Screening crystals of space group P4/mmm by net spin moment per atom

Calculations in SIESTA 5.4.2 with WC give the net spin moment per atom of one candidate at a time. The search covers 11 crystals of space group P4/mmm. The target is 0.40 μB, within 0.06 μB. Before these calculations, the crystal structures had been relaxed with another method, PBEsol. Below is the density of states near the Fermi level of each candidate, taken from earlier calculations.

| candidate | DOS within 0.2 eV of the Fermi level (states/eV per atom) |
|---|---|
| Ba2TiRuO6 | 0.4 |
| CoNi | 1.1 |
| FeHgPb2O4 | 0.3 |
| ZnCoPb2S4 | 0.6 |
| Sr2MnCoO6 | 0.6 |
| Co2Pd | 1.8 |
| La2CoSiO6 | 0.3 |
| SrCoNO2 | 0.7 |
| Fe3Co2Ni | 1.0 |
| Sr2CrCoO6 | 0.7 |
| FeNi | 0.6 |

Among crystals of space group P4/mmm, a higher density of states near the Fermi level mostly goes with a larger net spin moment per atom. Earlier results show this. We use it to pick the next candidate.

1. The search begins with FeNi. It gives 1.63 μB.
2. Too high. We move to a lower density of states near the Fermi level and pick FeHgPb2O4 (0.3 states/eV per atom). The result is 0.39 μB.

This is within the tolerance. It is the crystal we were looking for.